# Strain normal to the plane of NbCoSn (half-Heusler) as a function of biaxial strain in the (001) plane

At which biaxial strain in the (001) plane does the strain normal to the plane of NbCoSn (half-Heusler) reach 0.480 %, within 0.090 %? Calculations with PBE in Quantum ESPRESSO 7.5 answer this. Runs are possible only at -1.5, -0.75, +0.75 and +1.5 %.

The first run is at -1.5 %. It gives 0.968 %.

The current value is too high. Physics tells us that a crystal that is stretched in a plane usually gets thinner across it. This points to +0.75 %, which gives -0.479 %.

A linear estimate from the last two runs gives about -0.74 %. The closest setting we can use is -0.75 %. The result is 0.466 %.

The result is close enough to 0.480 %. The search ends after three runs.

All runs described above are listed here in order.

\begin{tabular}{lr}
\hline
strain (\%) & normal strain (\%) \\
\hline
-1.5 & 0.968 \\
0.75 & -0.479 \\
-0.75 & 0.466 \\
\hline
\end{tabular}